For LaGdPd4 (F-43m), the biaxial strain in the (001) plane is sought at which the volume per atom equals 19.696 Å³ within 0.030 Å³. The search uses PET-OMat-S as implemented in UPET. It should be borne in mind that the workflow permits runs at -2, -1, 0, +1 and +2 % alone.

The search begins at +2 %, where the value is 20.107 Å³. The value so far is too high. Since stretching a crystal usually gives it more volume, the next setting lies on the side this indicates, and 0 % gives 19.833 Å³. Fitting a straight line to the last two results puts the target at roughly −1.0 %. The closest setting that can be used is −1 %, and it gives 19.699 Å³. The result is within tolerance, which concludes the search.